For SiO2 (P4_12_12), which thickness of a film with (001) faces brings the minimum direct gap to 3.671 eV, within 0.020 eV? We calculate it with PBEsol, using Quantum ESPRESSO 7.5. Any run has to use one of 5.3, 7, 8.8 and 10.6 Å. Settings in between are not available.

Starting from 7 Å, we obtain 3.611 eV. This is below the target, and one run is not enough to know which way to move. At 10.6 Å the result is 3.747 eV. Since 7 Å and 10.6 Å bracket the target, the next run is at 8.8 Å, between them: 3.684 eV. The result matches 3.671 eV within the tolerance, which ends the search after three runs.